## Finding the biaxial strain in the (0001) plane for a target in-plane stress in TiTaAl2 (P3m1)

For TiTaAl2 (P3m1), the in-plane stress depends on the biaxial strain in the (0001) plane. This search finds the biaxial strain in the (0001) plane that gives an in-plane stress of 2.7 GPa, within 0.6 GPa. The calculations are done with PBE in VASP. Calculations are restricted to the settings -2.4, -1.2, +1.2 and +2.4 %.

The search starts at -1.2 %. The result is -3.2 GPa. The value so far is too low. Since more stretching needs more tensile stress, the next setting is taken from the side this points to. That setting is +1.2 %. It gives 2.9 GPa. The result matches the target of 2.7 GPa within the tolerance. No further runs are needed. Interpolation gives about +1.12 % as the setting for exactly 2.7 GPa.